# Looking for the pressure that gives ZnCdO2 (I4_1/amd) the wanted density

Goal for ZnCdO2 (I4_1/amd): find the pressure at which its density reaches 7.809 g/cm³, within 0.020 g/cm³. We calculate this with PBEsol in VASP 6.6.1. The available settings are limited to 0, 2.5, 5 and 10 GPa, and the answer must be sought among these.

At 0 GPa the first run comes out at 7.584 g/cm³. The value so far is too low. Since pressure raises the density, the next run uses 5 GPa, which gives 7.809 g/cm³. That meets the target: 5 GPa gives 7.809 g/cm³, after two runs.